Calculations with PBEsol in SIESTA are used to search 15 crystals of space group C2/m that contain nitrogen for one whose minimum direct gap comes to 0.93 eV, allowing a deviation of 0.05 eV, with one candidate calculated at a time.

The table below gives the mean nearest-neighbour distance of the candidates, taken from earlier calculations.

| candidate | mean nearest-neighbour distance (Å) |
|---|---|
| LaSc4InN6 | 2.199 |
| Al3InN4 | 2.048 |
| Y3Ga2N5 | 2.122 |
| TaAlN2O | 1.917 |
| YSc6InN8 | 2.232 |
| Sr2SiCN4 | 1.707 |
| Sc3Ga2N5 | 2.131 |
| Sc5InN6 | 2.221 |
| Sc4AlInN6 | 2.164 |
| Hf3N4 | 2.139 |
| Sc2AlIn2N5 | 2.182 |
| Sc3InN4 | 2.199 |
| YSc4InN6 | 2.225 |
| Y2C3N6 | 1.441 |
| Sc2AlGa2N5 | 2.078 |

For crystals of space group C2/m that contain nitrogen, earlier results indicate that a larger mean nearest-neighbour distance mostly comes with a smaller minimum direct gap. This relation is used to direct the search.

1. The search opens with LaSc4InN6, for which the minimum direct gap comes to 1.39 eV.
2. Since this is too high, a crystal with a larger mean nearest-neighbour distance is taken next: YSc6InN8, with a mean nearest-neighbour distance of 2.232 Å, which gives 0.30 eV.
3. The result is too low, so a candidate with a smaller mean nearest-neighbour distance is needed, and Sc5InN6, at 2.221 Å, gives 0.94 eV.

This is accordingly the crystal that the search set out to find.